### Identification of a crystal with a prescribed density among crystals that contain rhenium

Calculations with PBE+D3(BJ) in the unnamed code are used to find, among 11 crystals that contain rhenium, a crystal whose density equals 7.383 g/cm³ to within 0.090 g/cm³. Only one candidate is calculated at a time.

The following table gives the known mean atomic mass of each candidate.

```
candidate          mean atomic mass (u)
TaReSeS3 (P3m1)                   90.39
TiReMo2S8 (Pmm2)                  56.87
ReMoSe4 (Cm)                      99.67
NbReS4 (P-6m2)                    67.89
VReS4 (P-3m1)                     60.90
ReW3Se2S6 (P3m1)                  90.67
TiReTe2S2 (P-6m2)                 92.23
Re2Mo2Se3S5 (Cm)                  80.13
ReSeS (P3m1)                      99.08
Re2WMo2S10 (Cm)                   71.25
ReMoS4 (Pm)                       68.40
```

For crystals that contain rhenium, a higher mean atomic mass has been found in earlier results to go mostly with a higher density, and the selection was guided accordingly.

For NbReS4, the first candidate, the density is calculated to be 6.334 g/cm³.

With the result below the target, Re2Mo2Se3S5 is selected next for its higher mean atomic mass of 80.13 u. This yields 7.434 g/cm³.

This is within the tolerance of the target, 7.383 g/cm³, and this crystal is therefore identified as the one sought. The search ended after two runs.